The question is at which thickness of a film with (110) faces the minimum direct gap of SiS2 (I-42d) reaches 2.44 eV, to within 0.01 eV. We answer it by calculation with PBEsol in the unnamed plane-wave code. We should keep in mind that runs can only be made at the following settings: 7.8, 9.7, 11.7 and 13.6 Å.

A first run at 7.8 Å yields 2.31 eV.

The first run used a setting at one end of the available range, and its value came out too low. Only settings on one side remain, so the next run uses 11.7 Å. It gives 2.41 eV.

The step helped but fell short, so we push on to 13.6 Å, which yields 2.44 eV.

That lies within the tolerance of the target, so the search ends here.

For reference, all of these runs are collected here in the order they were carried out.

| thickness (Å) | minimum direct gap (eV) |
|---|---|
| 7.8 | 2.31 |
| 11.7 | 2.41 |
| 13.6 | 2.44 |